# Screening crystals that contain rhodium for a target formation energy

Goal: find one of 12 crystals that contain rhodium with a formation energy of -2.18 eV/atom, within 0.08 eV/atom. Candidates are calculated one by one with PBE+U in VASP.

Known mean atomic mass of each candidate:

\begin{tabular}{lr}
\hline
candidate & mean atomic mass (u) \\
\hline
Co3RhO6 (Pc) & 38 \\
Eu3Rh8B6 (Fmmm) & 79 \\
Sr3MnRhO6 (C2/c) & 47 \\
CaCrRhO4 (P2\_12\_12\_1) & 37 \\
Gd2Rh5C4 (Fmmm) & 80 \\
EuInRh (Pnma) & 123 \\
CoRhBO4 (Pnma) & 34 \\
Sr6Co2Rh3O15 (R32) & 46 \\
Mg3VRhO6 (R-3c) & 29 \\
EuRh4B (P6/mmm) & 96 \\
MnRh3O6 (Cmmm) & 46 \\
EuRh2Si (P6\_3/mmc) & 96 \\
\hline
\end{tabular}

In earlier results for crystals that contain rhodium, the mean atomic mass and the formation energy mostly rise together. A higher mean atomic mass points to a higher formation energy. This guides the search. First we calculate Eu3Rh8B6. The formation energy is -0.58 eV/atom. This is too high. So a crystal with a lower mean atomic mass is next: Mg3VRhO6, with 29 u. It gives -2.24 eV/atom. The search is complete. This is the crystal it was looking for.